Picking one crystal from crystals of space group R3m by its minimum direct gap

The question is which of 13 crystals of space group R3m reaches a minimum direct gap of 1.00 eV, within 0.10 eV. Candidates are calculated one after another using PBE+D3(BJ) in VASP.

The mean atomic mass is already known for every candidate and is listed below.

\begin{tabular}{lr}
\hline
candidate & mean atomic mass (u) \\
\hline
AuBiAsCl & 129.08 \\
W4Se7S & 110.02 \\
BiSb3Te2Se4 & 114.53 \\
LuAgNF & 78.96 \\
Al4TeSeS2 & 47.33 \\
AuBiAsI & 151.94 \\
AlBiO3 & 56.79 \\
LiLuH2F2 & 36.99 \\
SbAsSe3 & 86.72 \\
RbLiBr2O8 & 31.68 \\
ScAlO3 & 23.99 \\
AuBiAsBr & 140.19 \\
LiInH2F2 & 26.96 \\
\hline
\end{tabular}

In crystals of space group R3m, mean atomic mass is a useful guide, since earlier results mostly pair a higher mean atomic mass with a smaller minimum direct gap.

A first calculation for LiInH2F2 gives 2.82 eV.

Since the value is too high, SbAsSe3 is tried next for its higher mean atomic mass of 86.72 u. It gives 0.29 eV.

Linear estimate from the last two results: a mean atomic mass of about 69.95 u. Next is LuAgNF (78.96 u), the closest left, with 0.94 eV.

Found after three runs: this crystal is within the tolerance of the target value.